Finding the strain along [001] under uniaxial stress that gives LaN (rock salt) the wanted density

This page tracks a search: what strain along [001] under uniaxial stress brings the density of LaN (rock salt) to 6.944 g/cm³, to within 0.008 g/cm³? The calculations use r2SCAN+rVV10 in VASP 6.6.1. We can run the calculations only at -2.4, -1.2, 0, +1.2 and +2.4 %.

The first run, at 0 %, gives 6.866 g/cm³.

The current value is too low. Physics tells us that stretching a crystal usually lowers its density. On that basis we pick −2.4 % next and get 6.939 g/cm³. That is close enough to the target of 6.944 g/cm³, and the search ends.